Target: a lattice parameter a of 6.55 Å ± 0.01 Å for Ga2Se3 (P6_122). The setting varied is pressure, and each run is a PBEsol calculation in the unnamed plane-wave code. The available settings are limited to 0, 1.5, 3, 4.5 and 6 GPa.

The first run, at 0 GPa, gives 6.67 Å. The value so far is too high. Since pressure usually shortens the lattice parameters, the next run used 1.5 GPa, which gave 6.60 Å. The last two runs, joined by a straight line, point to about 2.6 GPa. Taking the nearest available setting, 3 GPa, gives 6.55 Å. This is within the tolerance of the target, so the search ends here.